We searched 15 crystals that contain tantalum for one with a longitudinal speed of sound of 6.714 km/s, within 0.100 km/s, computing the longitudinal speed of sound of each candidate in turn with PET-MAD-S 1.6 in UPET 0.3.1.

Earlier calculations give the mean nearest-neighbour distance of each candidate, listed below.

<table>
<tr><th>candidate</th><th>mean nearest-neighbour distance (Å)</th></tr>
<tr><td>HfTa2NbC4 (R3m)</td><td>2.244</td></tr>
<tr><td>TaW2Mo2 (Cm)</td><td>2.744</td></tr>
<tr><td>Ta2GeC (R-3m)</td><td>2.331</td></tr>
<tr><td>TaP (P-62m)</td><td>2.429</td></tr>
<tr><td>TaWO3 (Cm)</td><td>2.074</td></tr>
<tr><td>ZrTa3C2 (C2/m)</td><td>2.203</td></tr>
<tr><td>Ta2Si3Ge (P4mm)</td><td>2.665</td></tr>
<tr><td>Ta2Br (C2/m)</td><td>2.692</td></tr>
<tr><td>KTaO3 (cubic perovskite)</td><td>2.162</td></tr>
<tr><td>TaNbC2 (P-6)</td><td>2.139</td></tr>
<tr><td>Ta6NbC7 (R-3m)</td><td>2.229</td></tr>
<tr><td>Ta2NbW2C5 (R-3m)</td><td>2.197</td></tr>
<tr><td>Ta2Si2Ge3C (Cmm2)</td><td>2.237</td></tr>
<tr><td>Hf2TaSi3C6 (P3m1)</td><td>1.973</td></tr>
<tr><td>ZrTaSi2Ge2 (C2)</td><td>2.633</td></tr>
</table>

In earlier results for crystals that contain tantalum, the longitudinal speed of sound was mostly lower where the mean nearest-neighbour distance was larger. The search uses this as a guide.

1. Starting with HfTa2NbC4, we obtain 6.077 km/s.
2. This is too low, so we turned to a crystal with a smaller mean nearest-neighbour distance: TaNbC2, whose mean nearest-neighbour distance is 2.139 Å, gives 6.705 km/s.

This lies within the tolerance around the target of 6.714 km/s, so this crystal is the one sought, found after two runs.